### Which strain along [001] under uniaxial stress brings ZnF2 (rutile) to the wanted band gap

Here is how I looked for the strain along [001] under uniaxial stress that brings the band gap of ZnF2 (rutile) to 3.500 eV, within 0.008 eV. All runs used PBE+D3 in GPAW. Runs are possible at -3, -1.5, 0, +1.5 and +3 % and at no setting in between.

I started at +1.5 %, which gave 3.423 eV. Too low, but with only one run I couldn't tell which way to move. A second run at 0 % gave 3.462 eV.

From a linear estimate through the last two runs, the target should be at about -1.5 %. At -1.5 %, the nearest available setting, the result was 3.501 eV. That was close enough, so the search ended after three runs.